The strain along [100] under uniaxial stress required for the band gap of Ti3GeO8 (C2) to reach 6.104 eV, within a tolerance of 0.009 eV, is located by a series of PBE0 runs in VASP. The crystal structures had been relaxed beforehand with PBEsol. The search was confined to the discrete settings -3.6, -2.4, -1.2 and 0 %.

The first run, at 0 %, gives 5.932 eV.

The value from the first run at an extreme setting was found to be too low, which left settings on one side only. −1.2 % was taken next and gave 5.997 eV.

A straight line through the last two runs reaches the target at about −3.2 %. The nearest available setting, −3.6 %, gives 6.104 eV.

The target of 6.104 eV is thus met within the tolerance, and no further runs were required.